We search 8 crystals of space group P-4m2 for a degree of spin polarisation near the Fermi level of 24.94 %, allowing 2.00 %. One candidate at a time is calculated with LDA in Quantum ESPRESSO. The structures used here come from an earlier relaxation with PBEsol. Each candidate comes with its mean atomic mass, which is already known:

```
candidate   mean atomic mass (u)
Li2VSe2                       45
Mn4Co2SiGe                    55
Nb2Co3Pt3                    118
Fe3Pd3Pt2                    110
La2CoCuSb4                   111
Sc2MnFeSi2                    43
La2MnFeSi2                    74
VGe2Sn                        79
```

Earlier results hold a useful trend for crystals of space group P-4m2. Their degrees of spin polarisation near the Fermi level mostly fall as their mean atomic masses rise, so a higher mean atomic mass points to a lower degree of spin polarisation near the Fermi level, and this guides the choice.

1. First comes Li2VSe2, whose degree of spin polarisation near the Fermi level is 83.85 %.
2. The value exceeds the target. A crystal with a higher mean atomic mass is next, Nb2Co3Pt3 with 118 u, and it gives 25.67 %.

The match is within the tolerance, so the search over crystals is complete.